Biaxial strain in the (010) plane and the mean nearest-neighbour distance of ZrTiO4 (Cm)

For ZrTiO4 (Cm), the biaxial strain in the (010) plane is varied until the mean nearest-neighbour distance lies within 0.001 Å of 1.919 Å. The mean nearest-neighbour distance at each setting is calculated with PBEsol in Quantum ESPRESSO. Runs are available only at -2.4, -1.2, 0, +1.2 and +2.4 %.

The search starts at 0 %, where the value is 1.908 Å. The result so far is too low. Since stretching a crystal usually moves its atoms apart, the next run uses +2.4 %, which gives 1.919 Å. This meets the target of 1.919 Å within the allowed deviation. No further runs are needed.